We search for the share of As replaced by Sb that brings the mean nearest-neighbour distance of Mg3As2 (Pn-3m) to 2.6755 Å. The tolerance is 0.0040 Å. All runs use r2SCAN in VASP. Runs are possible only at 0, 25, 50, 75 and 100 %.

The first run, at 75 %, gives 2.7348 Å. Too high so far. To find the direction, we try 100 %. The result is 2.8661 Å. Wrong direction. The next run goes to the other side, at 25 %, and yields 2.6765 Å. This is close enough to the target of 2.6755 Å. The search is complete.